We look for the pressure that brings the mean nearest-neighbour distance of AlIn2SbAs2 (P3m1) to 2.6147 Å, with a tolerance of 0.0020 Å, using PBEsol calculations in VASP. Calculations are possible at 0, 1, 2 and 3 GPa, but not at any setting in between.

At 1 GPa, the first calculation gives 2.5984 Å. The value so far is too low. Since pressure usually brings the atoms closer together, the next setting should be 0 GPa, which gives 2.6146 Å. As this falls within the tolerance, we stop the search, having made two runs in total.